## Biaxial strain in the (010) plane as a means to set the mean nearest-neighbour distance of MgZnCd2O4 (Cmc2_1)

The target is a mean nearest-neighbour distance of 2.014 Å ± 0.001 Å for MgZnCd2O4 (Cmc2_1). The required biaxial strain in the (010) plane is found from PBEsol runs in VASP. Calculations are available only at -3.6, -2.4, -1.2 and 0 %.

The first run, at 0 %, gives 2.025 Å. The value is too high. Since stretching a crystal usually moves its atoms apart, the next setting is -1.2 %, which gives 2.019 Å. The last two results, joined by a straight line, meet the target near -2.2 %. At -2.4 %, the closest available setting, the value is 2.014 Å. This is within tolerance, and the search ends.